Biaxial strain in the (001) plane and the density of AlGa7Sb8 (Pmm2): locating a target value

We want the density of AlGa7Sb8 (Pmm2) to be 5.448 g/cm³, within 0.007 g/cm³. The question is which biaxial strain in the (001) plane gives this. Calculations with PBEsol in VASP answer it. The runs can be done at -2.4, -1.6, -0.8 and 0 %. No other settings are possible.

First, a run at 0 %. This gives 5.397 g/cm³. The value so far is too low. We know that stretching a crystal usually lowers its density. So the next setting is −0.8 %, on the side this points to. It gives 5.444 g/cm³. This value is close enough to the target of 5.448 g/cm³. The search stops here.